## Controlling the mean nearest-neighbour distance of CaMoO4 (I4_1/a) through the biaxial strain in the (001) plane

A search was made for the biaxial strain in the (001) plane at which the mean nearest-neighbour distance of CaMoO4 (I4_1/a) equals 1.8844 Å to within 0.0004 Å, using PET-MAD-S 1.6 as implemented in UPET. Only the settings -1.5, -1, -0.5 and 0 % can be examined, as the runs are restricted to these values.

At 0 %, the initial run yields 1.8892 Å. It is known that stretching a crystal usually moves its atoms apart. As the result so far was too high, the search continued with -0.5 %, yielding 1.8877 Å. According to a linear estimate from the last two runs, the target lies near -1.60 %. At -1.5 %, the nearest setting available, the calculation yields 1.8812 Å. From the last two runs, a linear estimate puts the target at roughly -1.01 %. The closest setting that can be used is -1 %, where the value is 1.8844 Å. This is close enough to the target of 1.8844 Å, and the search ended after four runs.

All runs mentioned in the preceding account are summarized below in their original order.

| strain (%) | mean nearest-neighbour distance (Å) |
|---|---|
| 0 | 1.8892 |
| -0.5 | 1.8877 |
| -1.5 | 1.8812 |
| -1 | 1.8844 |